At which pressure does the mean nearest-neighbour distance of NbN (rock salt) come to 2.194 Å, within 0.001 Å? This is determined with PBE in ABINIT 10.8.3. Runs exist for 0, 2.5, 5, 7.5 and 10 GPa and for no other setting.

At 0 GPa, the first run yields 2.211 Å. The result is too high. It is known that pressure usually brings the atoms closer together, which points to 5 GPa. The run at 5 GPa gives 2.200 Å. From a straight line through the last two results, the target lies at about 7.7 GPa. We run at 7.5 GPa, the nearest setting available, and obtain 2.194 Å. This is within tolerance of the target, and the search ends.